## Selecting from crystals of space group P-6m2 by maximum zone-centre phonon frequency without LO shift

Using SevenNet-0 in SevenNet, we calculate the maximum zone-centre phonon frequency without LO shift of one candidate after another from 13 crystals of space group P-6m2 until one comes within 20.00 cm⁻¹ of 619.51 cm⁻¹. Earlier calculations give the bulk modulus for every candidate, as set out in the following table.

```
candidate    bulk modulus (GPa)
V2W3C5                    312.6
ZrTaSe2                    79.6
TaNbCo4                   217.4
ZrVN2                     270.5
NbAlMoC                   161.0
AlGaIn2O6                 173.5
ZrHf3N4                   266.5
Ca2ZnO3                    90.4
Nb2CO                     243.4
Zn2PBr                     54.1
Co2CuAg                   145.2
LiMn6In3Sb3                64.0
TaW2C3                    333.6
```

Earlier results for crystals of space group P-6m2 show that those with a higher bulk modulus mostly have a higher maximum zone-centre phonon frequency without LO shift. This guides the choice of the next candidate.

For the first candidate, LiMn6In3Sb3, the maximum zone-centre phonon frequency without LO shift comes out at 281.26 cm⁻¹. That is too low, so the next candidate is a crystal with a higher bulk modulus: TaNbCo4, whose bulk modulus is 217.4 GPa. It gives 300.09 cm⁻¹. As the result lies below the target, the next choice is TaW2C3, with a higher bulk modulus of 333.6 GPa. It gives 646.14 cm⁻¹. The last two results, taken on a straight line, point to a bulk modulus of about 324.7 GPa. We therefore take V2W3C5, whose bulk modulus of 312.6 GPa is nearest, and obtain 707.70 cm⁻¹. Here the rule of thumb fails, as V2W3C5 is further from the target. Since bulk modulus is not all that counts, we proceed with the search. As the result lies above the target, the next choice is ZrHf3N4, with a lower bulk modulus of 266.5 GPa. It gives 629.80 cm⁻¹. This is the crystal that was sought, so the search stops after five runs.